**Finding the right maximum zone-centre phonon frequency without LO shift among crystals of the NiAs type**

Task: among 10 crystals of the NiAs type, find one with a maximum zone-centre phonon frequency without LO shift of 259.4 cm⁻¹ to within 7.0 cm⁻¹. Candidates are calculated one after another with SevenNet-l3i5 in SevenNet. For a start, here is the mean nearest-neighbour distance of each candidate from earlier calculations.

| candidate | mean nearest-neighbour distance (Å) |
|---|---|
| AuSn | 2.9043 |
| CuIr | 2.6666 |
| MnSe | 2.6784 |
| ZrN | 2.3421 |
| NiS | 2.3725 |
| NiSb | 2.5957 |
| CuSn | 2.6317 |
| PdSe | 2.6702 |
| NiSe | 2.4994 |
| TiSe | 2.6087 |

For crystals of the NiAs type, past results show mean nearest-neighbour distance and maximum zone-centre phonon frequency without LO shift mostly moving in opposite directions: a larger mean nearest-neighbour distance, a lower maximum zone-centre phonon frequency without LO shift. That steers the search.

We started with CuIr. Its maximum zone-centre phonon frequency without LO shift comes out at 240.5 cm⁻¹. Below target. Next is CuSn, with a smaller mean nearest-neighbour distance (2.6317 Å). Result: 198.9 cm⁻¹. That went the wrong way for CuSn. Mean nearest-neighbour distance clearly isn't the whole story, but the search goes on. Since the value lies below the target, the search moves to a smaller mean nearest-neighbour distance and takes NiSb (2.5957 Å), which yields 234.2 cm⁻¹. That falls short. Trying a smaller mean nearest-neighbour distance with NiSe (2.4994 Å) gives 255.6 cm⁻¹. So this crystal is the one the search was after. Done after four runs.